## Screening of oxygen interstitials in crystals that contain silicon for a target defect formation energy

Among 12 oxygen interstitials in crystals that contain silicon, a crystal with a defect formation energy of -4.5 eV within 0.2 eV is sought. The candidates are calculated one after another with PBE in the unnamed plane-wave code. Values of the maximum shift of a host atom are available from earlier calculations for all candidates and are collected in the table below.

| candidate | crystal structure | defect | max. shift of a host atom (Å) |
|---|---|---|---|
| SnSiO4 | Cmmm | O interstitial, cell of 25 atoms | 0.71 |
| Co2NiSi6 | I4/mmm | O interstitial, cell of 37 atoms | 0.32 |
| LuTiSi | P4/nmm | O interstitial, cell of 25 atoms | 0.23 |
| NiPdSi2 | Pmc2_1 | O interstitial, cell of 33 atoms | 0.42 |
| Si8Ge3Sn | Cm | O interstitial, cell of 25 atoms | 0.38 |
| Ni3PdSi4 | P2_1/m | O interstitial, cell of 33 atoms | 0.59 |
| ScInSiGeO7 | P1 | O interstitial, cell of 34 atoms | 0.91 |
| Co3NiSi8 | I4/mmm | O interstitial, cell of 25 atoms | 0.35 |
| Y2Si2O7 | C2/m | O interstitial, cell of 34 atoms | 0.46 |
| SiSn3C4 | P-43m | O interstitial, cell of 33 atoms | 0.61 |
| SiGe4Sn3 | Cm | O interstitial, −0.5% biaxial strain in the (11-20) plane, cell of 33 atoms | 0.57 |
| Zn4SiGeO8 | I-4 | O interstitial, cell of 43 atoms | 0.75 |

Among oxygen interstitials in crystals that contain silicon, a larger maximum shift of a host atom has been found in earlier results to go mostly with a higher defect formation energy, and the selection was guided accordingly. The first crystal examined is the O interstitial in Ni3PdSi4, and its defect formation energy is 0.8 eV. The result lies above the target. Accordingly, the O interstitial in LuTiSi, whose maximum shift of a host atom of 0.23 Å is smaller, is calculated next and gives -4.4 eV. This crystal meets the target within the tolerance and is thus the one being looked for.